Search over 15 crystals of four elements. Target transverse speed of sound: 2.569 km/s within 0.100 km/s. Each candidate is a separate PET-OMat-S calculation in UPET.

The following table gives the volume per atom of each candidate. All values come from earlier calculations.

| candidate | structure | volume per atom (Å³) |
|---|---|---|
| Be4CdSe3S2 | I-4m2 | 18.2 |
| Al5GaSb3P3 | Cm | 25.3 |
| Rb2GaTlCl6 | P4/mmm | 31.5 |
| KHf2FeO6 | Amm2 | 14.0 |
| NbCoNiRu | Pmmm | 13.2 |
| AlGaInAs3 | Cc | 25.5 |
| Ga2In3Sb4As | Imm2 | 32.5 |
| CuGe2Te2Se | Imm2 | 25.9 |
| GaCuSeS | Cc | 20.8 |
| ZrTi2MoC4 | C2/m | 10.9 |
| Sc4AlIn2N7 | R3m | 11.5 |
| AlInBiAs | Pmm2 | 31.3 |
| AlGaIn3Sb5 | R3m | 33.9 |
| MgMnTeSe | Pmm2 | 29.5 |
| Al4HgAs4Se | R3m | 24.7 |

For crystals of four elements, earlier results link volume per atom and transverse speed of sound. A larger volume per atom mostly means a lower transverse speed of sound. The next candidate is chosen on that basis.

First: AlGaIn3Sb5. Result: 1.944 km/s. That is too low. Next comes a crystal with a smaller volume per atom: MgMnTeSe, at 29.5 Å³. It gives 1.757 km/s. MgMnTeSe went the wrong way. So the volume per atom alone does not decide the result. The search continues. Since the value is too low, we pick Al5GaSb3P3, whose volume per atom is smaller at 25.3 Å³. The calculation gives 2.945 km/s. Drawing a straight line through the last two results gives a volume per atom of about 26.6 Å³. CuGe2Te2Se, at 25.9 Å³, is the nearest candidate left. Its result is 1.638 km/s. The value is too low, so the search moves to a smaller volume per atom. AlGaInAs3 has 25.5 Å³, and its result is 2.625 km/s. The target was 2.569 km/s. This crystal meets it. No further candidates are needed.